To identify the strain along [001] under uniaxial stress giving a density of 7.74 g/cm³ (tolerance 0.01 g/cm³) for HfTi2V3N6 (C2/m), we performed PBEsol calculations in VASP 6.6.1 at several settings. Runs are available at -2, -1, 0, +1 and +2 % and at no other settings.

The first run, at 0 %, gives 7.64 g/cm³. Because stretching a crystal usually lowers its density, a result that is too low points towards −2 %. The calculation at that setting gives 7.74 g/cm³. This meets the target within the tolerance, and the search is therefore complete.